We want the in-plane stress of TaNbIn2O8 (P2) to come to -3.9 GPa, give or take 0.4 GPa, and we look for the biaxial strain in the (010) plane that does this. Each run is a PET-OMAD-S calculation in UPET 0.3.1. Our choice is restricted to -1.5, -0.75, +0.75 and +1.5 %, because these are the only settings at which a run can be done.

Our first calculation is at +1.5 %. It gives 4.0 GPa. The current value is too high, and since more stretching needs more tensile stress, we choose +0.75 % for the next run. It yields 2.0 GPa. Fitting a straight line through the last two results gives about -1.46 %. The next run is at -1.5 %, as close as we can get, and it gives -4.0 GPa. With this, we are within the tolerance of the target, and no further runs are needed.